# Searching crystals that contain lead for a wanted minimum optical phonon frequency

Which of these 10 crystals that contain lead has a minimum optical phonon frequency of 20.3 cm⁻¹, within 1.0 cm⁻¹? The minimum optical phonon frequency is calculated with PET-OMat-S+D3(BJ) in UPET 0.3.1, one candidate at a time.

From earlier calculations, the candidates have the following values of volume per atom:

```
candidate         volume per atom (Å³)
ZnPbP2 (I-42d)                   23.59
Cd3PbSe4 (Cm)                    28.77
MgPbN2 (R-3m)                    12.41
Cu2SiPbSe4 (I-4)                 24.19
GePbAs2 (R3m)                    30.15
SnPbAs2 (R3m)                    33.82
MgPb3I8 (P2/m)                   39.73
HgPbTe2 (R3m)                    37.24
SiPbAs2 (R3m)                    28.52
ZnPbNCl (P3m1)                   22.45
```

In earlier results for crystals that contain lead, the ones with a larger volume per atom have mostly had a lower minimum optical phonon frequency. We use this to pick the next candidate.

1. First up is GePbAs2. Its minimum optical phonon frequency comes out at 39.0 cm⁻¹.
2. Too high. We move to a larger volume per atom and try SnPbAs2 (33.82 Å³), which gives 22.6 cm⁻¹.
3. The last two results, joined by a straight line, point to a volume per atom near 34.33 Å³. Of the remaining crystals, HgPbTe2 fits best (37.24 Å³). Its result is 20.8 cm⁻¹.

So this is the crystal we were looking for.